### Pressure required for a target lattice parameter a in ZrSiS4 (I4_1/amd)

Target: a lattice parameter a of 8.2650 Å for ZrSiS4 (I4_1/amd), within 0.0070 Å. Variable: pressure. Method: HSE06 in VASP 6.6.1. Runs are available only at 0, 1, 2 and 4 GPa.

Run 1 at 2 GPa yields 8.2232 Å. Pressure usually shortens the lattice parameters. With the value too low, the next run uses 1 GPa and gives 8.2615 Å. This is within tolerance. The search ends.